For MgCdSeS (P3m1), the question was which share of Cd replaced by Zn would bring the volume per atom to 24.431 Å³, within 0.100 Å³. Runs with SevenNet-l3i5+D3(BJ) in SevenNet 0.13.0 were made to settle it. Calculations were limited to the settings 0, 33.3, 66.7 and 100 %.

A first run was made at 100 %. It gave 22.598 Å³. With the first run at the end of the available range and its result too low, every remaining candidate lay on one side. We took 33.3 % next and obtained 24.441 Å³. The result was close enough to 24.431 Å³, within the tolerance, and the search stopped here.